Target density for MgZnO2 (P3m1): search over biaxial strain in the (0001) plane

At which biaxial strain in the (0001) plane does the density of MgZnO2 (P3m1) come to 4.08 g/cm³, within 0.01 g/cm³? Calculations with PBE in VASP are used to answer this. Runs can be performed at -2, -1, 0, +1 and +2 %, and at no other setting.

The search starts at 0 %, with a result of 4.11 g/cm³.

It is known that stretching a crystal usually lowers its density. As the value was too high, the search moved to +2 %, and the result was 4.04 g/cm³.

A linear estimate based on the last two runs points to about +0.9 %, and the nearest available setting, +1 %, yields 4.08 g/cm³.

The result agrees with the target of 4.08 g/cm³ within the tolerance, so no further runs were made.